The aim is to set the biaxial strain in the (001) plane so that Ir (fcc) reaches a product of resistivity and mean free path of 3.600 ×10⁻¹⁶ Ω m², to within 0.010 ×10⁻¹⁶ Ω m². Calculations with optB86b-vdW in VASP are used for this. We can only run the calculations at -3, -1.5, 0, +1.5 and +3 %.

Run one, at 0 %, returns 3.747 ×10⁻¹⁶ Ω m². That is too high. A second point is needed to see the trend. At −1.5 % the value is 3.655 ×10⁻¹⁶ Ω m².

On a straight line through the last two results, the target lies at about −2.4 %. At −3 %, the nearest available setting, we get 3.594 ×10⁻¹⁶ Ω m². The result falls within the tolerance. No further runs are needed.